This search targets a density of 5.06 g/cm³ (within 0.06 g/cm³) for CdSe (wurtzite), varying the pressure. All runs use PBE in the unnamed plane-wave code. Runs can be performed at -2, -1, 0, 1.8, 4.2, 9, 18, 30, 45 and 60 GPa, but not at any intermediate setting.

The first calculation, at 0 GPa, yields 5.34 g/cm³. The value we have is too high, and pressure raises the density. This places the next run at −2 GPa, which returns 5.07 g/cm³. That result meets the target of 5.06 g/cm³ within the tolerance, and we stop after two runs.